Among 14 crystals that contain gallium, a crystal with a volume per atom of 24.42 Å³, within 0.50 Å³, is sought. Calculations with PBE+D3(BJ) in the unnamed plane-wave code are carried out for one candidate after another. Known values of the mean atomic mass for the candidates are given in the following table.

```
candidate	structure	mean atomic mass (u)
ScGaTe3	P3m1	99
GaAuF4	Cmmm	57
Ga4Te3S	P3m1	87
GaSbTeSe2	R3m	95
AlGa2Tl3TeSe5	Cm	109
TaGaF5	Immm	49
AlGa2In3Se6	Cm	82
GaCuO2	I4mm	41
Ga4TeS3	P3m1	63
Ga2CdPb2	Cmmm	133
Ga2SbBr	Cm	85
Al3Ga5Te2Se3S3	P3m1	64
Al3GaTeSe3	Cm	64
GaS	R-3m	51
```

The choice was guided by earlier results for crystals that contain gallium, in which the volume per atom is mostly larger where the mean atomic mass is higher.

First, Ga2CdPb2 is calculated, giving a volume per atom of 25.64 Å³.

A crystal with a lower mean atomic mass is required, as the last value is too high. AlGa2Tl3TeSe5, whose mean atomic mass is 109 u, yields 28.36 Å³.

With AlGa2Tl3TeSe5, the search moves away from the target, contrary to the rule of thumb. The mean atomic mass is therefore not decisive on its own. The search is continued. With the result too high, Ga4Te3S is taken next, as its mean atomic mass of 87 u is lower. It gives 27.81 Å³.

The last value lies above the target. Moving to a lower mean atomic mass, Al3Ga5Te2Se3S3 (64 u) is calculated, and 24.60 Å³ is obtained.

The target 24.42 Å³ is thereby met, so this crystal was taken as the one looked for.